# The volume per atom of Al2In4AsPN4 (Cm) as a function of strain along [010] under uniaxial stress, with a search for a target value

I look for the strain along [010] under uniaxial stress at which the volume per atom of Al2In4AsPN4 (Cm) comes to 17.27 Å³, within 0.01 Å³, using PBEsol in VASP. I can give results for 0, +1, +2 and +3 % only, since these are the settings at which runs are possible.

I start at 0 %, which gives 17.09 Å³.

The value so far is too low. Since stretching a crystal usually gives it more volume, I moved to +1 %, which gave 17.16 Å³.

A linear estimate from the last two runs puts the target near +2.6 %, so I run at +3 %, the closest available setting. It gives 17.27 Å³.

With this, the search is done. The result is within the tolerance, and it took three runs.